### Tuning the minimum optical phonon frequency of Al2O3 (R3m) through the strain along [0001] under uniaxial stress

At which strain along [0001] under uniaxial stress does the minimum optical phonon frequency of Al2O3 (R3m) reach 187.3 cm⁻¹, to within 2.0 cm⁻¹? Calculations with PBE in VASP answer the question. The available runs cover 0, +0.8, +1.6 and +2.4 % and nothing in between.

The first run, at +0.8 %, gives 217.7 cm⁻¹.

The value is above the target. One point gives no direction, so we try +1.6 % next and get 215.1 cm⁻¹.

Since the last step helped but fell short, the next run is at +2.4 %, further in the same direction. It returns 188.1 cm⁻¹.

The value meets the target of 187.3 cm⁻¹ within the tolerance. The search is complete after three runs.